### Search among crystals that contain manganese for a target mean nearest-neighbour distance

From a set of 11 crystals that contain manganese, a crystal with a mean nearest-neighbour distance of 2.5706 Å, allowing a deviation of 0.0200 Å, is to be found. Each candidate is calculated individually in the unnamed code at the r2SCAN level.

For all candidates, the mean atomic mass is available in advance, as listed below.

<table>
<tr><th>candidate</th><th>mean atomic mass (u)</th></tr>
<tr><td>MnB (I4_1/amd)</td><td>33</td></tr>
<tr><td>LaMnSbO (P4/nmm)</td><td>83</td></tr>
<tr><td>Sr2MnMoO6 (Fm-3m)</td><td>42</td></tr>
<tr><td>MnAl2Si (P6_3/mmc)</td><td>34</td></tr>
<tr><td>Mn2Fe3Pd7 (Fmmm)</td><td>85</td></tr>
<tr><td>MnNi6O8 (Fm-3m)</td><td>36</td></tr>
<tr><td>CaMnPF (P4/nmm)</td><td>36</td></tr>
<tr><td>LiMn2O4 (spinel)</td><td>26</td></tr>
<tr><td>MnAg2N2 (P-3m1)</td><td>60</td></tr>
<tr><td>Ti3NbMn4 (Fmmm)</td><td>57</td></tr>
<tr><td>MnCo5Pt2 (I4/mmm)</td><td>92</td></tr>
</table>

The choice of candidates is guided by earlier results for crystals that contain manganese, in which a higher mean atomic mass mostly goes with a larger mean nearest-neighbour distance.

A first calculation is made for Mn2Fe3Pd7, yielding 2.6559 Å. This result is above the target, so a crystal with a lower mean atomic mass is taken next: LaMnSbO, whose mean atomic mass is 83 u. It gives 2.5683 Å. The target is thereby met within the tolerance, and this crystal is taken as the one looked for.